We look for the biaxial strain in the (111) plane that brings the band gap of LiF (rock salt) to 12.900 eV, within 0.030 eV, using mBJ calculations in VASP. Relaxation of the structures was done first, with PBEsol. The accessible settings are limited to -2, -1, 0, +1 and +2 %.

First run: 0 %, giving 12.700 eV. The result falls short of the target. A second run, at +2 %, shows the direction and gives 12.374 eV. Drawing a straight line through the last two results puts the target near -1.2 %. The run at -1 %, the nearest setting, gives 12.803 eV. The last two runs give a linear estimate of about -1.7 %. At -2 %, the nearest available setting, the result is 12.908 eV. The target 12.900 eV is met within the tolerance, and the search ends.

The runs above, listed in the order in which they were carried out:

```
strain (%)  band gap (eV)
0                  12.700
2                  12.374
-1                 12.803
-2                 12.908
```